Picking a crystal with a set density from crystals of space group P4/mmm

The aim is to find, among 9 crystals of space group P4/mmm, a crystal with a density of 3.33 g/cm³ within 0.20 g/cm³. Candidates are calculated one after another with PBE in VASP.

The candidates and their known values of the mean atomic mass are given below.

```
candidate,mean atomic mass (u)
ScSbTe4,112.85
Lu2AsP,113.96
Mg3S2,27.41
Na2B5,14.29
RbBr2,81.76
In2S,87.23
KNa2Rh,47.00
BaBr,108.62
As3I,87.92
```

Within crystals of space group P4/mmm, those with a higher mean atomic mass have mostly shown a higher density in earlier results, and this guides the search. We start with Lu2AsP, which gives 8.53 g/cm³. Too high. A lower mean atomic mass should help, so KNa2Rh (47.00 u) comes next and yields 2.58 g/cm³. To bring the value up, the search moves to a higher mean atomic mass. With 81.76 u, RbBr2 is chosen, and it gives 3.41 g/cm³. The result is close enough to 3.33 g/cm³, so this crystal is the one the search was looking for.